For TaNbP2 (P-6m2), what pressure gives a lattice parameter a of 3.2918 Å within 0.0050 Å? Calculations with r2SCAN, done in GPAW 26.7.0, will tell us. Keep in mind that the search is limited to the settings 0, 4, 8 and 16 GPa, because runs can only be carried out at these.

The first run, at 0 GPa, gives 3.3280 Å. The result so far is too high. Since pressure usually shortens the lattice parameters, the next setting should lie on the side that corrects this, so we ran 8 GPa, which gave 3.2760 Å. Drawing a straight line through the last two results, we expect the target near 5.6 GPa. We take the closest setting we can, 4 GPa, and get 3.3010 Å. Neither 4 GPa nor 8 GPa gives a result within the tolerance, although the target of 3.2918 Å lies between them and they are neighbours among the available settings. We therefore take 4 GPa as the closest, with 3.3010 Å. If the result changed linearly between the two, the target would be reached at about 5.5 GPa.